The task is to find the isotropic strain at which ZnS (wurtzite) has a pressure of 3.89 GPa, within 0.20 GPa. The runs use PBE in the unnamed plane-wave code. The setting must be one of -2.71, -2.62, -1.69, -1.24 and −0.85 %, as no other runs are possible.

A first calculation at −2.62 % yields 6.57 GPa.

The value so far is too high. Since compressing the lattice raises the pressure, the next setting is −1.69 %, which gives 3.96 GPa.

This meets the target: −1.69 % gives 3.96 GPa, after two runs.